To find, among 15 crystals that contain tin, the one with a shear modulus of 37 GPa, within 4 GPa, I calculated the candidates one by one using SevenNet-0 in SevenNet. For each candidate, the mean nearest-neighbour distance is known from earlier calculations. Here they are:

```
candidate	structure	mean nearest-neighbour distance (Å)
Si3SnO8	Imm2	1.80
Hf2GeSnO8	P2/m	2.01
MgIn2SnO6	P-6m2	2.05
Si5Sn3	R3	2.49
HfGeSn2O8	Cm	1.99
SiGe2SnO8	P2	1.86
SiSnC2	R3m	2.00
CaCu2Sn2	C2/m	2.72
Ge3Sn2Pb3	Pm	2.76
Li2MgSnSe4	Pc	2.56
MgSi2Ge2Sn3N8	P1	1.89
SnSiO4	F-43m	1.67
Si4Ge5Sn	Imm2	2.44
GeSn4C3	P-43m	2.27
Mg3MnNi8Sn4	Pm-3m	2.64
```

The choice was guided by earlier results for crystals that contain tin, where those with a larger mean nearest-neighbour distance mostly have a lower shear modulus. To begin with I took SiSnC2, which gave 90 GPa. This was too high, which called for a larger mean nearest-neighbour distance. I chose Si5Sn3 at 2.49 Å, and the result was 12 GPa. A linear estimate from the last two results gives a mean nearest-neighbour distance of roughly 2.33 Å, so I took GeSn4C3, the nearest of those left at 2.27 Å, and got 35 GPa. This is therefore the crystal the search was meant to find, reached after three runs.